**Crystals of four elements with a chosen volume per atom**

Which of these 14 crystals of four elements has a volume per atom of 14.7 Å³, within 0.5 Å³? Each candidate is calculated in turn, with PET-MAD-S 1.6 in UPET 0.3.1. Candidates and their known mean atomic mass:

```
candidate            mean atomic mass (u)
Al7Sb2As4P (R3m)                       55
Si5Ge2SnC2 (R3m)                       43
Ti3Al2Mo3C4 (P-3m1)                    44
LaV2InO8 (I-4m2)                       40
Ag3SeNO3 (R3c)                         58
ZnCdW2O8 (P2)                          56
ZrTiNbN3 (P3m1)                        46
GePb3TeSe3 (Cm)                       132
BaPd2SeC (P4mm)                        88
YSc4AlN6 (P2/m)                        32
Ta2Nb2AsP3 (C2)                        89
MgTi2ZnO6 (R3)                         28
Zn2CdHgS4 (Cm)                         72
Ge2Sn3PbC2 (R3m)                       92
```

Among crystals of four elements, earlier results link the two properties. When the mean atomic mass is higher, the volume per atom is mostly larger. The choice follows this.

GePb3TeSe3 is calculated first. It gives 30.7 Å³. The last result is too high. So a crystal with a lower mean atomic mass is next: ZnCdW2O8, with 56 u. It gives 11.7 Å³. By a linear estimate the target lies at a mean atomic mass near 68 u. Among those left, Zn2CdHgS4 is closest (72 u). Its result: 22.5 Å³. A straight line through the last two results puts the target at a mean atomic mass of about 60 u. Of the candidates left, Ag3SeNO3 comes nearest, at 58 u. It gives 14.9 Å³. The tolerance is met, so this is the crystal we wanted.